# A wanted mean nearest-neighbour distance among crystals that contain nickel

Which of 17 crystals that contain nickel has a mean nearest-neighbour distance of 2.4791 Å, within 0.0100 Å? Candidates are calculated one by one with PBE in GPAW 26.7.0. Candidates with their known mean atomic mass:

| candidate | structure | mean atomic mass (u) |
|---|---|---|
| MnInNiAg | P4mm | 84.1 |
| NiIrW2 | Pmm2 | 154.6 |
| FeNi2 | P-6m2 | 57.7 |
| CoNiB2 | Pmn2_1 | 34.8 |
| Co2NiCu | P-6m2 | 60.0 |
| Li2NiAg4Pt | R-3m | 87.4 |
| TiNiWMo | F-43m | 96.6 |
| MgNi2Sn | Heusler | 65.1 |
| AlNiCuAu | F-43m | 86.5 |
| Ni3Cu3Sn2 | Pmm2 | 75.5 |
| MnFeNi3Pt3 | P4mm | 109.0 |
| Cr5NiTe6 | P-3m1 | 90.4 |
| Ni3Pd | Cmmm | 70.6 |
| TiNiSi4 | Amm2 | 36.5 |
| LiZr2InNi | Cmmm | 72.6 |
| MnFe3Ni4 | I4/mmm | 57.2 |
| CoNiSi2As2 | R3m | 53.9 |

For crystals that contain nickel, a higher mean atomic mass has mostly come with a larger mean nearest-neighbour distance in earlier results, and the choice uses this. The first candidate is TiNiSi4. Its mean nearest-neighbour distance comes out as 2.4689 Å. Below target, so CoNiSi2As2 is chosen for its higher mean atomic mass of 53.9 u. It yields 2.3880 Å. Against the tendency, CoNiSi2As2 landed further from the target. Clearly mean atomic mass alone does not decide. To bring the value up, the next candidate has a higher mean atomic mass: Ni3Pd (70.6 u). It returns 2.5727 Å. Joining the last two results by a straight line points to a mean atomic mass of roughly 62.1 u. Co2NiCu lies nearest with 60.0 u and yields 2.4805 Å. Done in four runs: this crystal is the one that was looked for.